Here is how I searched 11 crystals that contain indium for a maximum zone-centre phonon frequency without LO shift of 165 cm⁻¹, within 10 cm⁻¹. The runs used LDA in SIESTA, one candidate at a time.

Here is the mean nearest-neighbour distance of each candidate from earlier calculations.

| candidate | structure | mean nearest-neighbour distance (Å) |
|---|---|---|
| InAg5SnSb | Pmm2 | 2.8845 |
| InCuSe2 | P3m1 | 2.4333 |
| GaInSe2 | P6_3mc | 2.5459 |
| LiInS2 | P3m1 | 2.3766 |
| In2AsP | P-4m2 | 2.5668 |
| In2CdO4 | spinel | 2.1780 |
| MgIn2O4 | spinel | 2.0691 |
| In2SeS | C2/m | 2.6003 |
| ScInO3 | P6_3/mmc | 2.0610 |
| Cr2In | I4/mmm | 2.4943 |
| In4As3P | P-43m | 2.5818 |

Earlier results for crystals that contain indium show that those with a larger mean nearest-neighbour distance mostly have a lower maximum zone-centre phonon frequency without LO shift. I used that to pick the next candidate.

I started with MgIn2O4, which gave 588 cm⁻¹.

Too high. Next was In2SeS, with a larger mean nearest-neighbour distance of 2.6003 Å. The result was 272 cm⁻¹.

The value was too high, so the next candidate needed a larger mean nearest-neighbour distance. InAg5SnSb has 2.8845 Å. Its result was 162 cm⁻¹.

That matches 165 cm⁻¹ within the tolerance. This is the one. It took three runs.